**A crystal of specified density from crystals that contain titanium**

The 15 crystals that contain titanium are searched for a density of 7.1 g/cm³, within 0.3 g/cm³, by calculating one candidate at a time with MACE-MPA-0 in MACE. The mean atomic mass of each candidate is already known:

```
candidate      structure  mean atomic mass (u)
TiGe              P4/nmm                 60.25
ZrHfTi2Si2Ge2         Pm                 70.86
TiAlCN               R3m                 25.22
TiAl3               Pmm2                 32.20
La2TiRuO6         P4/mmm                 52.28
TiTaC2              R-3m                 63.21
Ti3NiSi8           Pm-3m                 35.58
ZrHfTi2O8           P2/m                 41.12
ZrHf2TiN4           C2/m                 69.01
Li2TiO3             Immm                 18.29
TiO2               Fd-3m                 26.62
KTi2BiO6           I-42m                 43.98
TiTaRu2          Heusler                107.74
TiAlBi2O6           Amm2                 58.88
LiTiO2          I4_1/amd                 21.70
```

In earlier results for crystals that contain titanium, the density is mostly higher where the mean atomic mass is higher. Candidates are chosen accordingly.

1. First candidate: ZrHf2TiN4, giving 10.1 g/cm³.
2. The result is too high, so KTi2BiO6 follows, with a lower mean atomic mass of 43.98 u. It yields 6.1 g/cm³.
3. A linear estimate from the last two results places the target near a mean atomic mass of 50.24 u. The closest remaining candidate is La2TiRuO6, at 52.28 u, giving 6.9 g/cm³.

This crystal meets the target 7.1 g/cm³ within the tolerance and ends the search after three runs.